Screening films with (11-20) faces by surface energy

Of 13 films with (11-20) faces, we looked for one with a surface energy of 2.231 J/m² to within 0.070 J/m², calculating the surface energy with PBEsol in VASP 6.6.1 for one candidate at a time. The mean nearest-neighbour distance of each candidate was known from earlier calculations:

\begin{tabular}{lrrr}
\hline
candidate & crystal structure & film & mean nearest-neighbour distance (Å) \\
\hline
Y2MgC2(11-20) & P-6m2 & 7.5 Å & 2.2405 \\
Al4CuRu(11-20) & R-3m & 6.1 Å & 2.4591 \\
CaCuP(11-20) & P6\_3/mmc & 8.0 Å & 2.4343 \\
Li2Pt(11-20) & P6/mmm & 12.5 Å & 2.4558 \\
Zr2CN(11-20) & R-3m & 8.2 Å & 2.2035 \\
AlAg(11-20) & R-3m & 4.4 Å & 2.7644 \\
Ag3Au(11-20) & R-3m & 5.7 Å & 2.7604 \\
NiSi2(11-20) & P-3m1 & 7.1 Å & 2.2705 \\
Ga2SbP(11-20) & P3m1 & 4.1 Å & 2.3687 \\
BiSb(11-20) & R3m & 8.9 Å & 2.9792 \\
ScGaInN3(11-20) & P3m1 & 7.9 Å & 2.1074 \\
CrCuS2(11-20) & R3m & 3.5 Å & 2.2178 \\
TaSi2C3(11-20) & P3m1 & 7.9 Å & 1.8739 \\
\hline
\end{tabular}

The choice was guided by earlier results for films with (11-20) faces: a larger mean nearest-neighbour distance mostly went with a lower surface energy.

The surface energy of ScGaInN3(11-20), the first candidate, was 2.070 J/m². The result was below the target, so TaSi2C3(11-20) came next, at a smaller mean nearest-neighbour distance of 1.8739 Å. It gave 2.269 J/m². It met the target of 2.231 J/m², so no further crystals were examined.